**Finding the strain along [110] under uniaxial stress that sets the band gap of BaF2 (fluorite)**

We seek the strain along [110] under uniaxial stress that brings the band gap of BaF2 (fluorite) to 6.766 eV. The tolerance is 0.005 eV. Calculations use PBEsol in FLEUR MaX-R8.1. Calculations are available only at -1.5, 0, +1.5 and +3 %.

Run one uses -1.5 % and gives 6.781 eV. The search began at an end of the available settings. That result exceeds the target. The next candidate is 0 %, on the only side left. It yields 6.763 eV. This is within the tolerance of the target, so the search stops.